A target band gap among crystals that contain scandium

We searched 14 crystals that contain scandium for one with a band gap of 5.56 eV, within 0.20 eV, computing the band gap of each candidate in turn with r2SCAN+D3(BJ) in the unnamed code. Before the calculations, the structures were relaxed with a different method, r2SCAN.

The table gives the known mean atomic mass of every candidate.

```
candidate   structure  mean atomic mass (u)
KScTi2O6         Amm2                  27.6
Y2ScAu3O6        C2/m                  75.8
ScAl3O6           R-3                  22.2
Y2ScAg3O6        C2/m                  53.5
Sc2TaNbO8          P2                  41.0
Y2ScCu3O6        C2/m                  42.5
YScO3              Cm                  36.4
KScHf2O6         Amm2                  53.7
ScZrHg6         P-6m2                 167.5
YSc2In2N5        C2/m                  47.8
ScPd7As2       I4/mmm                  94.0
Sc3AlGa2N6         Cm                  32.1
Na3Y2ScO6        C2/m                  32.3
Sc2NbSbO8          Cm                  36.0
```

Among crystals that contain scandium, a higher mean atomic mass has mostly gone with a smaller band gap in earlier results, and this guides which candidate to try.

For Sc2TaNbO8, the first candidate, the band gap is 4.19 eV. This is too low, so we turned to a crystal with a lower mean atomic mass: ScAl3O6, whose mean atomic mass is 22.2 u, gives 5.60 eV. That is close enough to the target, 5.56 eV, and the search ends with this crystal after two runs.